Which strain along [001] under uniaxial stress puts the volume per atom of TiVN2 (C2/m) where we want it

The question is at which strain along [001] under uniaxial stress the volume per atom of TiVN2 (C2/m) reaches 9.052 Å³, within 0.005 Å³. I answered it with WC calculations in SIESTA. For this one, runs can be done at -0.75, 0, +0.75 and +1.5 % and nowhere in between.

The first run, at 0 %, gives 9.021 Å³. The value so far is too low. Since stretching a crystal usually gives it more volume, the next setting to try is +0.75 %, and that gives 9.055 Å³. That meets the target within the tolerance, and the search ends here.